## Screening films with (001) faces for a chosen ionisation energy

Among 12 films with (001) faces, one with an ionisation energy of 3.99 eV, within 0.20 eV, is sought. Candidates are calculated one at a time with PBE0@PBE in GPAW 26.7.0. The calculations start from structures relaxed earlier with r2SCAN.

The band gap of each candidate, known from earlier calculations, is listed below.

| candidate | crystal structure | film | band gap (eV) |
|---|---|---|---|
| Al2Si2O7(001) | C2/c | 4.4 Å | 6.27 |
| BaCl2(001) | Pnma | 18.7 Å | 7.12 |
| AgCl(001) | rock salt | 8.2 Å | 3.34 |
| SiGeO4(001) | P-42_1m | 16.8 Å | 3.70 |
| C(001) | Ia-3 | 4.5 Å, H-capped | 4.41 |
| CsClO4(001) | F-43m | 8.1 Å | 8.09 |
| LiH(001) | rock salt | 10.1 Å | 3.90 |
| KHgS(001) | C2/m | 21.3 Å | 2.35 |
| AlGaInN3(001) | P2_1 | 9.8 Å | 3.48 |
| SiO2(001) | P4_12_12 | 7.1 Å | 6.34 |
| BaSe(001) | rock salt | 6.7 Å | 3.75 |
| AgReO4(001) | I4_1/a | 11.6 Å | 4.49 |

The choice is guided by earlier results for films with (001) faces, in which the ionisation energy is mostly higher where the band gap is larger.

First, SiGeO4(001) is calculated, giving 8.08 eV. Since the result lies above the target, the next candidate should have a smaller band gap. The choice is KHgS(001) (2.35 eV), giving 3.85 eV. This crystal matches the target, and the search ends here.